## The lattice parameter a of MgTe (wurtzite) as a function of share of Te replaced by Se

We look for the share of Te replaced by Se at which the lattice parameter a of MgTe (wurtzite) reaches 4.3110 Å, within 0.0200 Å, using PBEsol in VASP 6.6.1. Runs can only be done at 0, 25, 50, 75 and 100 %.

First, at 100 %: 4.2231 Å.

Starting from an extreme setting left just one direction open once the first value proved too low. Next in line is 75 %, which yields 4.3124 Å.

Since this falls within the tolerance, no further run is needed.

For exactly 4.3110 Å, interpolation between runs suggests about 75.4 %.